The search covers 11 crystals of space group Cmcm. The goal is a density of 3.769 g/cm³ within 0.100 g/cm³, calculated for each candidate in turn with CHGNet 0.3.0 in the chgnet package. You start from the known mean atomic masses of the candidates, listed below.

```
candidate  mean atomic mass (u)
VAsO4                      31.6
TaAsO4                     53.3
BiAsO4                     58.0
VGa                        60.3
HfGe2                     107.9
Fe2OF3                     30.8
Nb3N5                      43.6
VZnO3                      32.9
NbAsO4                     38.6
Si                         28.1
VInO4                      38.3
```

We pick candidates with a simple rule that holds for crystals of space group Cmcm: a higher mean atomic mass usually comes with a higher density.

Si comes first, with a density of 2.104 g/cm³.

The result lies below the target. You move to a higher mean atomic mass and pick Nb3N5 (43.6 u), which yields 5.458 g/cm³.

A linear estimate from the last two results points to a mean atomic mass near 35.8 u. The closest remaining candidate is VInO4 (38.3 u), which yields 4.416 g/cm³.

The last two points suggest, on a straight line, a mean atomic mass of roughly 35.0 u. Among the remaining crystals VZnO3 is closest, at 32.9 u. Its result is 3.721 g/cm³.

The value is close enough to 3.769 g/cm³, so this crystal is the answer.